## Search among films with (11-20) faces for a set electron affinity

Using VASP 6.6.1 with HSE06, candidates among 10 films with (11-20) faces are calculated one by one until one has an electron affinity of 2.2 eV, within 0.1 eV. Geometries come from an earlier relaxation with PBEsol. Known band gap values for the candidates, from earlier calculations:

| candidate | crystal structure | film | band gap (eV) |
|---|---|---|---|
| Ge2SnSe3(11-20) | P3m1 | 4.0 Å | 1.552 |
| KCaCO3F(11-20) | P-6m2 | 12.7 Å | 5.624 |
| TiSiC2(11-20) | P3m1 | 4.9 Å | 1.217 |
| AlBP2(11-20) | R3m | 3.5 Å | 2.369 |
| Na3I2Br(11-20) | P-6m2 | 4.3 Å | 5.067 |
| SnPbSeS(11-20) | R3m | 12.6 Å | 1.649 |
| SiGe3(11-20) | P3m1 | 5.9 Å, H-capped | 2.712 |
| Mg3Hg2SeS4(11-20) | R3m | 6.2 Å | 2.621 |
| Si5Sn(11-20) | P3m1 | 7.9 Å, H-capped | 1.816 |
| SnPbTe2(11-20) | R-3m | 9.0 Å | 1.065 |

Among films with (11-20) faces, a larger band gap mostly goes with a smaller electron affinity, according to earlier results. The choice follows this. For TiSiC2(11-20), taken first, the electron affinity is 3.4 eV. To bring the value down, Mg3Hg2SeS4(11-20) is chosen (band gap 2.621 eV, larger). Result: 3.6 eV. The result for Mg3Hg2SeS4(11-20) moved away from the target, against the rule of thumb. So the band gap is not all that counts. Since the value is too high, a crystal with a larger band gap is chosen next. This is KCaCO3F(11-20), with 5.624 eV, and it gives 1.5 eV. On a linear estimate, the required band gap is about 4.623 eV. The nearest remaining crystal, Na3I2Br(11-20) with 5.067 eV, gives 2.2 eV. This is the crystal that was looked for, so the search stops here.